Using VASP with rev-vdW-DF2, we locate the biaxial strain in the (001) plane at which NbS3 (P-1) reaches a density of 4.09 g/cm³ to within 0.01 g/cm³. The available settings are limited to -1.6, -0.8, 0, +0.8 and +1.6 %.

The first run, at −0.8 %, gives 4.17 g/cm³. We know that stretching a crystal usually lowers its density. As the present value is too high, the search continues with +0.8 % and obtains 4.09 g/cm³. This satisfies the tolerance, and the search concludes.